A bulk modulus of 43.11 GPa, within 4.00 GPa, is wanted from one of 11 crystals of three elements. Calculations with GAM in VASP test the candidates one after another. Earlier calculations give the volume per atom of each candidate:

```
candidate          volume per atom (Å³)
SrIrAs (P6_3/mmc)                  24.2
NbAl3Ni2 (P4/mmm)                  13.5
NiPt2Sn (P4/mmm)                   15.6
Be3CuS4 (P-43m)                    15.8
Al2NiAg (Heusler)                  14.3
Mg4Se3S (P-43m)                    26.3
Al2NiRh (Heusler)                  12.9
IrGeP (Pmn2_1)                     16.0
Mg6Se5S (C2/m)                     20.9
Al2CoNi (Heusler)                  11.9
SrRhAs (P6_3/mmc)                  24.2
```

For crystals of three elements, earlier results show that a larger volume per atom mostly goes with a lower bulk modulus. This guides the choice.

Al2CoNi is tried first. Its bulk modulus is 150.95 GPa.

This lies above the target. We move to a larger volume per atom and pick SrIrAs (24.2 Å³). It gives 70.70 GPa.

The value is too high. Next comes Mg4Se3S, whose volume per atom is larger, at 26.3 Å³. It gives 44.49 GPa.

That matches the target of 43.11 GPa. The search ends here.